**Reaching a wanted work function in HfN (rock salt) by adjusting the thickness of a film with (001) faces**

Using AM05 in SIESTA 5.4.2, we search for the thickness of a film with (001) faces at which the work function of HfN (rock salt) equals 2.00 eV to within 0.01 eV. All crystal structures had first been relaxed with PBE, and the calculations were then carried out on those structures. In answering this, we are restricted to the settings at which a run can be made, namely 6.8, 11.3, 15.9 and 20.4 Å.

Starting at 6.8 Å, we obtain 2.09 eV. The first run was made at one end of the range of settings, and its value came out too high. Only settings on one side of it are left to try, so we turn next to 15.9 Å, which gives 2.00 eV. Since this is within the tolerance of the target, the search ends at this point.